Finding the biaxial strain in the (10-10) plane at which AlN (wurtzite) reaches a target volume per atom

The question is at which biaxial strain in the (10-10) plane the volume per atom of AlN (wurtzite) reaches 10.694 Å³, within 0.010 Å³. We answer it with MEAM calculations in LAMMPS. The settings we can actually compute are 0, +1, +2 and +3 %, and no others.

At 0 % the result is 10.440 Å³. We are too low at the moment. We know that stretching a crystal usually gives it more volume. That points to +2 %, which gives 10.611 Å³. A straight line through the last two runs reaches the target at about +3.0 %. The nearest available setting is +3 %, and it gives 10.697 Å³. This is close enough to 10.694 Å³, within the tolerance. The search ends after three runs.

The following table puts the runs described above side by side, in the sequence they were made.

| strain (%) | volume per atom (Å³) |
|---|---|
| 0 | 10.440 |
| 2 | 10.611 |
| 3 | 10.697 |